So here's the problem: for Rb3Sb (P6_3/mmc), what biaxial strain in the (0001) plane gives a volume per atom of 49.53 Å³, to within 0.20 Å³? We'll work it out with CHGNet 0.3.0 calculations in the chgnet package. We can only run the calculation at a fixed set of settings, namely -2.4, -1.2, 0, +1.2 and +2.4 %.

So first we try 0 %. That gives 50.16 Å³. The current value is too high. It is known that stretching a crystal usually gives it more volume. Following that, the next setting is -1.2 %, with a result of 49.40 Å³. Since this is within the tolerance of the target value, there is no need for another run. An interpolation between the runs puts an exact 49.53 Å³ at roughly -0.99 %.